The aim is to find the pressure that brings the change in volume per atom of TiAl3 (I4/mmm) to -2.472 % within 0.200 %, using PBEsol calculations performed in VASP. The available runs are restricted to the settings 1.5, 3, 4.5 and 6 GPa.

A first calculation at 4.5 GPa gives -3.675 %. This is below the target, and a single run does not show in which direction to move. A second run is therefore made at 1.5 GPa. It gives -1.300 %. The last two results, joined by a straight line, reach the target at roughly 3.0 GPa. At 3 GPa, the nearest available setting, the result is -2.523 %. With this result the target of -2.472 % is met within the tolerance, and the search ends.